### Target band gap within a set of crystals of space group P-4m2 that contain fluorine

Among 8 crystals of space group P-4m2 that contain fluorine, one is sought whose band gap equals 2.1 eV to within 0.1 eV. Calculations with PBEsol in GPAW are made for a single candidate at a time. Prior to these calculations, all structures had been relaxed using PBE. The search is guided by the mean atomic mass, which is already known for all candidates:

| candidate | mean atomic mass (u) |
|---|---|
| Ti3C2F | 31 |
| LuTaN2F2 | 70 |
| YTaN2F2 | 56 |
| Al3C2F | 21 |
| TaInN2F2 | 60 |
| Cu2NF | 40 |
| V3C2F | 33 |
| ScTaN2F2 | 49 |

Among crystals of space group P-4m2 that contain fluorine, a higher mean atomic mass has mostly gone with a larger band gap in earlier results. This trend is used to choose which candidate to try.

Starting with V3C2F gives a band gap of 0.0 eV. This is too low, so a crystal with a higher mean atomic mass comes next: LuTaN2F2, whose mean atomic mass is 70 u. It gives 2.2 eV. This is the crystal that was sought, and the search ends here.